**Identifying a crystal of suitable maximum zone-centre phonon frequency without LO shift among crystals of space group P-4m2**

This section searches 11 crystals of space group P-4m2 for a maximum zone-centre phonon frequency without LO shift of 357.02 cm⁻¹, with a tolerance of 20.00 cm⁻¹. Each candidate is calculated in turn with PBEsol using VASP.

The following table reports the bulk modulus of each candidate from earlier calculations.

| candidate | bulk modulus (GPa) |
|---|---|
| Ga4AsP3 | 81 |
| CsKMgSe2 | 25 |
| Sr2CdSe2F2 | 55 |
| Al3CuP2S2 | 89 |
| ZnCd3S4 | 65 |
| Al3InSb2As2 | 58 |
| Cd2TeS | 50 |
| KMgScN2 | 49 |
| Pt2BrN | 138 |
| GeSiC2 | 204 |
| Ni2NCl | 109 |

Earlier results for crystals of space group P-4m2 show that those with a higher bulk modulus mostly have a higher maximum zone-centre phonon frequency without LO shift. This guides the choice of candidates.

The search starts with Pt2BrN, whose maximum zone-centre phonon frequency without LO shift comes out as 700.47 cm⁻¹.

Because the result is too high, Cd2TeS is calculated next. Its bulk modulus of 50 GPa is lower, and it yields 236.47 cm⁻¹.

The result lies below the target. The search therefore moves to Al3CuP2S2, whose bulk modulus is higher at 89 GPa, and obtains 476.42 cm⁻¹.

A linear estimate from the last two results puts the target near a bulk modulus of 70 GPa. The nearest remaining candidate is ZnCd3S4 (65 GPa), which yields 303.00 cm⁻¹.

A straight line through the last two results places the target at a bulk modulus of about 72 GPa. Of the remaining candidates, Ga4AsP3 comes closest with 81 GPa, and it gives 372.36 cm⁻¹.

The crystal therefore meets the requirement, and no further candidate is examined.